**Locating a crystal with a specified mean nearest-neighbour distance among crystals that contain tantalum**

Among 10 crystals that contain tantalum, we look for one whose mean nearest-neighbour distance lies within 0.020 Å of 2.072 Å. The calculations use the unnamed code at the PBE level, one candidate at a time. Below, the candidates are listed together with their mean atomic mass, which is known beforehand.

<table>
<tr><th>candidate</th><th>structure</th><th>mean atomic mass (u)</th></tr>
<tr><td>Zr2HfTaO8</td><td>Amm2</td><td>55.8</td></tr>
<tr><td>Ti2Ta2Si3Ge</td><td>Pmm2</td><td>76.8</td></tr>
<tr><td>Ta2Al</td><td>P4_2/mnm</td><td>129.6</td></tr>
<tr><td>TaC</td><td>P6_3mc</td><td>96.5</td></tr>
<tr><td>Ta2MnFe</td><td>P4/mmm</td><td>118.2</td></tr>
<tr><td>TaAlPb2O6</td><td>Fm-3m</td><td>71.8</td></tr>
<tr><td>ZrHf2Ta2N5</td><td>Imm2</td><td>88.0</td></tr>
<tr><td>KTaO3</td><td>cubic perovskite</td><td>53.6</td></tr>
<tr><td>Hf3Ta9In10</td><td>C2/m</td><td>150.6</td></tr>
<tr><td>TaRuO4</td><td>Cmmm</td><td>57.7</td></tr>
</table>

The choice of candidate is guided by earlier results for crystals that contain tantalum: in these, the mean atomic mass and mean nearest-neighbour distance mostly rise together, so a higher mean atomic mass points to a larger mean nearest-neighbour distance.

We begin with Ta2MnFe, which gives 2.650 Å.

The result lies above the target. We therefore move to a lower mean atomic mass and try Zr2HfTaO8 (55.8 u), which gives 2.062 Å.

That matches the target within the tolerance, and the search stops.